The aim was to find the share of Ga replaced by Al at which the mean nearest-neighbour distance of GaP (zinc blende) reached 2.359 Å, within 0.001 Å. This was answered with PET-MAD-S 1.6 calculations in UPET. Runs were possible only at the following settings: 0, 25, 50, 75 and 100 %.

The first run, at 75 %, gave 2.368 Å. The value was too high. With only one run, the direction was unknown, so a second run followed at 100 %, giving 2.371 Å. A straight line through the last two runs reached the target at about 0 %. The nearest setting available, 0 %, gave 2.359 Å. That met the target of 2.359 Å within the tolerance, so the search stopped.

A record of all runs, in the order in which they were performed, is given below.

\begin{tabular}{lr}
\hline
share replaced (\%) & mean nearest-neighbour distance (Å) \\
\hline
75 & 2.368 \\
100 & 2.371 \\
0 & 2.359 \\
\hline
\end{tabular}